## Screening crystals of two elements by refractive index

Using r2SCAN in the unnamed code, candidates among 13 crystals of two elements are calculated one by one until one has a refractive index within 0.1 of 1.6.

From earlier calculations, the candidates have the minimum direct gaps shown in the table.

| candidate | minimum direct gap (eV) |
|---|---|
| BaF2 (P-62m) | 7.1 |
| Y2O3 (P-3m1) | 5.2 |
| WN2 (P-6m2) | 1.5 |
| SrCl2 (Pnnm) | 6.1 |
| In2O3 (Pbcn) | 1.6 |
| GaS (Pnnm) | 2.4 |
| HgF2 (fluorite) | 1.5 |
| BaO2 (I4/mmm) | 2.7 |
| HfO2 (P4_2/nmc) | 5.3 |
| In2O3 (R-3c) | 1.8 |
| GeS2 (I-42d) | 3.1 |
| Ga2O3 (R-3c) | 3.8 |
| SiO2 (Pbca) | 6.9 |

For crystals of two elements, earlier results suggest that a larger minimum direct gap mostly comes with a lower refractive index. The candidates are picked with this in mind.

Starting with GaS, the result is 2.5. That is too high, so a crystal with a larger minimum direct gap comes next: SrCl2, with a minimum direct gap of 6.1 eV. It gives 1.6. That matches the target of 1.6, and the search stops after two runs.